**The c-axis lattice thermal conductivity at 300 K of InCuO2 (P6_3/mmc) as a function of pressure**

Using PBEsol in VASP, we search for the pressure that gives InCuO2 (P6_3/mmc) a c-axis lattice thermal conductivity at 300 K of 31.7 W/(m K), within 0.1 W/(m K). Only the settings 0, 2, 4 and 8 GPa were available for the calculations.

We start at 2 GPa, which gives 32.0 W/(m K). The value is above the target. With only one run we cannot tell which direction helps, so we try 0 GPa as well, which gives 33.5 W/(m K).

The step went in the wrong direction. We turn around and run at 8 GPa, which gives 29.1 W/(m K). Going by a straight line through the last two runs, the target lies at about 3.3 GPa. So the next run is at 4 GPa, the nearest possible setting, which gives 31.7 W/(m K). Since the result now agrees with the target within the tolerance, no further runs are needed.

To keep track of them, the runs are listed here in the same order in which they were done.

```json
[
  {"pressure (GPa)": 2, "c-axis lattice thermal conductivity at 300 K (W/(m K))": 32.0},
  {"pressure (GPa)": 0, "c-axis lattice thermal conductivity at 300 K (W/(m K))": 33.5},
  {"pressure (GPa)": 8, "c-axis lattice thermal conductivity at 300 K (W/(m K))": 29.1},
  {"pressure (GPa)": 4, "c-axis lattice thermal conductivity at 300 K (W/(m K))": 31.7}
]
```